Which of 10 crystals that contain palladium has a density of 7.703 g/cm³, within 0.200 g/cm³? The density is calculated for one candidate at a time, with AM05 in SIESTA 5.4.2. The mean atomic mass of each candidate is already known:

| candidate | mean atomic mass (u) |
|---|---|
| PdPtTe4 (P2/m) | 135.32 |
| Ag2AuPd (P-6m2) | 129.78 |
| Pd2PtBi3 (R-3c) | 172.48 |
| LiGa2Pd (Heusler) | 63.20 |
| AlPd (Pnma) | 66.70 |
| SrCaPd4P4 (Cmmm) | 67.73 |
| CoPdSO (R3m) | 53.35 |
| Fe2Pd (Fmmm) | 72.70 |
| HgPd (P4/mmm) | 153.50 |
| CoPd3SiGe3 (Pm) | 78.02 |

Earlier results for crystals that contain palladium show that a higher mean atomic mass mostly goes with a higher density. We use this to choose.

1. CoPd3SiGe3 is calculated first. Its density is 8.803 g/cm³.
2. The value is too high. A lower mean atomic mass should help, so we try LiGa2Pd (63.20 u). It gives 7.395 g/cm³.
3. Linear estimate for the mean atomic mass: about 66.44 u. Nearest remaining candidate: AlPd, with 66.70 u. Result: 7.790 g/cm³.

AlPd meets the target with 7.790 g/cm³.